Picking out one of the crystals of three elements by its maximum zone-centre phonon frequency without LO shift

We have 13 crystals of three elements and want one whose maximum zone-centre phonon frequency without LO shift is 606.43 cm⁻¹, plus or minus 30.00 cm⁻¹. One candidate at a time, we calculate it with PBE in VASP 6.6.1. Earlier calculations give us the mean nearest-neighbour distance for each candidate. They are collected here:

\begin{tabular}{lrr}
\hline
candidate & structure & mean nearest-neighbour distance (Å) \\
\hline
Zn3SnTe4 & P4/mmm & 2.86 \\
TaWN2 & Pmm2 & 2.22 \\
Zn3Ga2O6 & R3m & 1.98 \\
Ba3CaBr8 & Pm-3m & 3.23 \\
SiPbO3 & R32 & 1.96 \\
LiMg2Pt & Heusler & 2.78 \\
BPO4 & I-4 & 1.48 \\
Ga4AsP3 & Amm2 & 2.39 \\
NbAg3S4 & P-43m & 2.42 \\
NaNiO2 & C2/m & 2.02 \\
CuScO2 & R-3m & 1.92 \\
K2TiCl6 & Fm-3m & 2.62 \\
Si14GeSn & P-42m & 2.39 \\
\hline
\end{tabular}

So for crystals of three elements, the earlier results suggest a rule: when the mean nearest-neighbour distance is larger, the maximum zone-centre phonon frequency without LO shift is mostly lower. We use that to pick candidates. The first candidate is Ba3CaBr8, which gives 126.46 cm⁻¹. The result is below the target, so we pick a crystal with a smaller mean nearest-neighbour distance, namely Ga4AsP3 at 2.39 Å, and get 343.34 cm⁻¹. Too low. We go to a smaller mean nearest-neighbour distance and take CuScO2, whose mean nearest-neighbour distance is 1.92 Å. That gives 666.47 cm⁻¹. Fitting a straight line through the last two results gives a mean nearest-neighbour distance near 2.01 Å. We pick NaNiO2, at 2.02 Å, the nearest one left, and get 557.76 cm⁻¹. The value is below the target, so we move to SiPbO3, with its smaller mean nearest-neighbour distance of 1.96 Å. It gives 763.48 cm⁻¹. Too high. We go to a larger mean nearest-neighbour distance and take Zn3Ga2O6, whose mean nearest-neighbour distance is 1.98 Å. That gives 618.08 cm⁻¹. This result falls within the tolerance, which makes this crystal the one being looked for.